I search 11 crystals of three elements for a density of 9.66 g/cm³, within 0.30 g/cm³. Each candidate gets its own PBE calculation in VASP 6.6.1.

I start from the known mean atomic mass of the candidates, listed here.

```
candidate         structure  mean atomic mass (u)
Be3Te2S                Cmmm                  52.4
Sr3CdF2              P6/mmm                  68.9
Be3Te2S                C2/m                  52.4
LaCuIr4               F-43m                 161.9
Ba2CdB2                Cmmm                  81.7
Li3Si2N                Cmmm                  15.2
In4BiSb3               Amm2                 129.2
GaCuP                P4/mmm                  54.7
DyMgSb3    cubic perovskite                 110.4
Al2Ga3As5                C2                  63.8
BeCdS4                P-43m                  41.6
```

I let earlier results for crystals of three elements guide the choice. In those, the density is mostly higher where the mean atomic mass is higher.

1. The first candidate is Li3Si2N, with a density of 1.58 g/cm³.
2. Since the result lies below the target, I pick DyMgSb3, whose mean atomic mass is higher at 110.4 u. It gives 4.81 g/cm³.
3. The value is too low. Next is LaCuIr4, with a higher mean atomic mass of 161.9 u, and it gives 15.11 g/cm³.
4. Going by a straight line through the last two results, the target lies near a mean atomic mass of 134.7 u. The closest remaining candidate is In4BiSb3, at 129.2 u, which gives 5.73 g/cm³.

I have no untried candidate left in the range that matters. The data and the search rule put the mean atomic mass of the wanted crystal between 129.2 u and 161.9 u, yet every remaining crystal lies outside that window. In4BiSb3 comes closest with 5.73 g/cm³.